Which biaxial strain in the (0001) plane brings the volume per atom of WMo3N4 (P3m1) to a set value

At which biaxial strain in the (0001) plane does WMo3N4 (P3m1) have a volume per atom of 9.58 Å³, within 0.02 Å³? To find out, we run LDA calculations in the unnamed code at several settings. Here the available settings are -1.6, -0.8, 0, +0.8 and +1.6 %, and results exist for no others.

A first calculation at 0 % yields 9.69 Å³. As the value we have is too high, we use the fact that stretching a crystal usually gives it more volume to decide where to go next. This points to −0.8 %, for which the calculation gives 9.58 Å³. With this result inside the tolerance, the search is finished.